HfSnSe2S2 (P3m1): biaxial strain in the (0001) plane required for a target density

The question is at which biaxial strain in the (0001) plane the density of HfSnSe2S2 (P3m1) reaches 5.88 g/cm³, within 0.03 g/cm³. Calculations with PBE+D3(BJ) in the unnamed plane-wave code answer it. No settings other than -3, -1.5, 0, +1.5 and +3 % were accessible to the calculations.

The first run, at 0 %, gives 6.10 g/cm³.

The value so far is too high. Since stretching a crystal usually lowers its density, the next setting is +3 %, which gives 5.86 g/cm³.

With this value inside the tolerance, no further runs are needed.

An interpolation between the runs places exactly 5.88 g/cm³ at about +2.75 %.